Which of the crystals that contain carbon reaches the target shear modulus

Using PET-OMat-S in UPET, we calculate the shear modulus of 9 crystals that contain carbon one by one until one reaches 149.51 GPa within 5.00 GPa.

Earlier calculations give the formation energy of each candidate, as the table lists.

```
candidate          formation energy (eV/atom)
Zr3Hf3C2N2 (Pm)                       -1.1624
Hf3SnC4 (P-43m)                       -0.0266
HfWCN (P3m1)                          -0.6935
TaNbWC3 (P-62c)                       -0.0423
LaGdB8C4 (I4/mmm)                      0.0018
LuNbC2 (R-3m)                         -0.5544
Nb3VC2N2 (Cm)                         -0.6508
ZrSi5Ge2C4 (Pmm2)                      0.1401
SiSnC2 (R3m)                           0.4011
```

Earlier work on crystals that contain carbon shows the shear modulus mostly falling as the formation energy rises, so candidates with a higher formation energy are expected to have a lower shear modulus. The first candidate is ZrSi5Ge2C4, and its shear modulus comes out as 38.91 GPa. The result falls short of the target. We therefore pick HfWCN, whose formation energy is lower at -0.6935 eV/atom, and obtain 194.20 GPa. From a linear estimate, the target lies at a formation energy of about -0.4536 eV/atom. Among the candidates left, LuNbC2 is closest with -0.5544 eV/atom, giving 152.01 GPa. That matches the target of 149.51 GPa, and the search stops after three runs.